Calculations with PBE in VASP were used to locate the strain along [110] under uniaxial stress at which the transverse strain of ZrHfSiGeO8 (I-4m2) came to -0.5 %, within 0.1 %. Only the settings -3, -1.5, +1.5 and +3 % were available for the calculations.

A first calculation was performed at -1.5 % and yielded 0.5 %. The result was too high, so the next setting was taken on the side indicated by the relation that a crystal that is stretched in one direction usually shrinks across it. +3 % was then calculated, giving -1.0 %. Drawing a straight line through the last two points gave an estimate of about +1.5 %. The nearest available setting was +1.5 %, which gave -0.5 %. The target of -0.5 % was thus met within the tolerance, and no further runs were made.